Among 14 crystals of space group Imma, one with a formation energy of -2.46 eV/atom is sought, within 0.05 eV/atom. The candidates are calculated one by one with PBE+U in VASP. Previously calculated values of the volume per atom are shown below. Each row is one candidate.

```
candidate	volume per atom (Å³)
Na2MnCuF7	13.28
Li2VNiF7	12.07
LiV2CuO4	9.82
LiVNiO4	10.23
ZnNiAg2F7	13.36
KAlNiF6	14.13
CsAlNiF6	14.80
VInCu2F7	14.31
KMnInF6	19.01
KMnCdF6	15.66
NaSrMn2F7	14.94
RbAlNiF6	14.39
VAlNiO4	10.42
MgMnSnO4	12.47
```

Among crystals of space group Imma, a larger volume per atom usually goes with a lower formation energy. The search uses this to pick the next candidate.

First, KMnInF6 is calculated. It gives -2.94 eV/atom.

This lies below the target. Next is NaSrMn2F7, whose volume per atom is smaller, at 14.94 Å³. Its result is -3.31 eV/atom.

This goes against the rule of thumb. NaSrMn2F7 moved the result away from the target. Factors other than the volume per atom play a part. With the value below the target, we turned to VAlNiO4, whose volume per atom is smaller at 10.42 Å³, giving -2.46 eV/atom.

The result is within the tolerance of the target. This crystal is the answer, found after three runs.